Out of 16 crystals of the Cu3Au type, which one has an elastic constant C11 of 192.7 GPa (within 10.0 GPa)? To find out, we calculated the elastic constant C11 for the candidates one after the other, using LDA in VASP.

Earlier calculations give us the mean nearest-neighbour distance of each candidate, listed in the following table.

| candidate | mean nearest-neighbour distance (Å) |
|---|---|
| Ni3Si | 2.4278 |
| NiPt3 | 2.6896 |
| LaGe3 | 3.0790 |
| InPt3 | 2.8093 |
| HfIr3 | 2.7617 |
| LiFe3 | 2.4282 |
| YAl3 | 2.9625 |
| TiZn3 | 2.6946 |
| Ag3Au | 2.8379 |
| GaPt3 | 2.7374 |
| HfAl3 | 2.8457 |
| Ag3Hg | 2.8875 |
| Ag3Sn | 2.9177 |
| ZnPt3 | 2.7268 |
| NbZn3 | 2.7172 |
| HfZn3 | 2.7793 |

Among crystals of the Cu3Au type, earlier results show that a lower elastic constant C11 is mostly found where the mean nearest-neighbour distance is larger. This guided our choice. The first candidate is HfIr3, and its elastic constant C11 comes out as 476.8 GPa. Since this is too high, the next candidate should have a larger mean nearest-neighbour distance. We chose LaGe3 (3.0790 Å) and got 132.7 GPa. The linear estimate from the last two results is a mean nearest-neighbour distance of about 3.0237 Å. We chose YAl3, the nearest of those left at 2.9625 Å, and got 172.1 GPa. A linear estimate based on the last two results gives a mean nearest-neighbour distance of about 2.9016 Å. Of the remaining crystals, Ag3Hg is closest at 2.8875 Å, and its result is 149.2 GPa. This goes against the rule of thumb: Ag3Hg takes us further from the target. Clearly the mean nearest-neighbour distance does not decide everything, so we continued. Since the result was too low, InPt3 was chosen next for its smaller mean nearest-neighbour distance of 2.8093 Å. A value of 318.8 GPa was obtained. Following a straight line through the last two points, the target should be at a mean nearest-neighbour distance of roughly 2.8674 Å. HfAl3 (2.8457 Å) is the closest remaining candidate, and it gives 196.9 GPa. This crystal fits the target of 192.7 GPa, and the search ends after six runs.